The question is which of 14 crystals that contain lutetium has a mean nearest-neighbour distance of 2.386 Å, within 0.030 Å. We calculate the mean nearest-neighbour distance with SevenNet-0 in SevenNet, one candidate at a time.

Here's the mean atomic mass of each candidate, known before we start.

```
candidate           mean atomic mass (u)
LuYSc2O6 (P4/mmm)                     45
LaLuRh6B4 (P6/mmm)                    81
CaLuAl4Ge4 (P2/m)                     61
LuY2Bi3O9 (P31m)                      75
LuAlO3 (R3m)                          50
LuInO3 (R-3)                          68
LuTiAl2O6 (P4/mmm)                    37
LuAl3O6 (R3)                          35
LaLuSc2O6 (R32)                       50
Lu2MgGa (Heusler)                    111
LuScAl2O6 (Pmma)                      37
LuScTa2O8 (Imm2)                      59
LaLuAl2O6 (Pmma)                      46
BaLuAl4Ge4 (P2/m)                     71
```

The choice is guided by earlier results for crystals that contain lutetium, in which a higher mean atomic mass mostly came with a larger mean nearest-neighbour distance.

Let's begin with LuY2Bi3O9. Its mean nearest-neighbour distance is 2.308 Å. The result is below the target, so we pick a crystal with a higher mean atomic mass, namely LaLuRh6B4 at 81 u, and get 2.365 Å. That meets the target of 2.386 Å within the tolerance, so this crystal is the answer. The search took two runs.